### The minimum direct gap of crystals of space group F-43m that contain oxygen and the search for a match

Which of 12 crystals of space group F-43m that contain oxygen comes to a minimum direct gap of 2.390 eV, within 0.100 eV, is found by calculating the candidates one after another with PBE in SIESTA 5.4.2. Previous calculations have established the mean nearest-neighbour distance of every candidate. These values are collected in the following table.

| candidate | mean nearest-neighbour distance (Å) |
|---|---|
| HfGeO4 | 1.793 |
| KIO4 | 2.123 |
| CaTaSbO6 | 2.066 |
| BaSrZrHfO6 | 2.264 |
| SrCaZrHfO6 | 2.238 |
| Mg4HfSiO8 | 1.893 |
| BaCaHfTiO6 | 2.168 |
| HfTiO4 | 1.840 |
| Mg4SiGeO8 | 1.845 |
| KSrHfBiO6 | 2.255 |
| NaIO4 | 2.114 |
| MgZnAl4O8 | 1.944 |

The choice of candidates is guided by what earlier results show for crystals of space group F-43m that contain oxygen: a larger mean nearest-neighbour distance usually comes with a smaller minimum direct gap. For MgZnAl4O8, tried first, the minimum direct gap is 4.381 eV. Too high, so we move to a larger mean nearest-neighbour distance. The choice is KSrHfBiO6, whose mean nearest-neighbour distance is 2.255 Å, and its result is 0.780 eV. A linear estimate from the two latest results suggests a mean nearest-neighbour distance of roughly 2.116 Å. Among those not yet tried, NaIO4 is nearest, with 2.114 Å. Its result is 1.547 eV. Since the value falls short, the search moves to CaTaSbO6, whose mean nearest-neighbour distance of 2.066 Å is smaller. It gives 2.301 eV. The target of 2.390 eV has now been reached closely enough, and this crystal ends the search after four runs.